The 9 crystals of space group P2/m that contain iodine considered here are calculated one at a time with LDA in GPAW 26.7.0, until one gives a band gap of 1.860 eV within 0.080 eV. The crystal structures had previously been relaxed with PBE+D3(BJ). The candidates and their known mean atomic masses are listed here.

```
candidate  mean atomic mass (u)
SnPbI4                   138.92
NbInP2I2                  87.25
ZrSnAs2I2                102.26
SnPb3I8                  146.29
MnPbI2Cl2                 97.81
CdPbI4                   137.87
CaPbI4                   125.81
MgZnI4                    99.55
LiInI2Br2                 89.23
```

Among crystals of space group P2/m that contain iodine, a higher mean atomic mass has mostly gone with a larger band gap in earlier results, and the choice is guided by this. The first calculation, for ZrSnAs2I2, yields 0.000 eV. The value lies below the target, so SnPb3I8, whose mean atomic mass of 146.29 u is higher, is calculated next, giving 1.837 eV. With the target of 1.860 eV met within the tolerance, the search ends here, after two runs, with this crystal.